## InP (zinc blende): bulk modulus against share of In replaced by Ga

We look for the share of In replaced by Ga at which InP (zinc blende) has a bulk modulus of 78.0 GPa. A deviation of up to 0.8 GPa is accepted. Each run is a PET-OMAD-S calculation with UPET. Runs can be done at 0, 25, 50, 75 and 100 % and nowhere else. Any answer has to come from one of these settings.

The search begins at 75 %, with a result of 74.8 GPa. The result lies below the target. A second run at 25 % should show the direction. It gives 67.2 GPa.

Drawing a straight line through the last two results gives about 96 %. The next run is at 100 %, the nearest option. The result is 78.4 GPa. This matches 78.0 GPa within the tolerance. No further runs are needed.

The runs above are summed up in the next table. Rows follow the order of the runs.

```
share replaced (%)  bulk modulus (GPa)
75                                74.8
25                                67.2
100                               78.4
```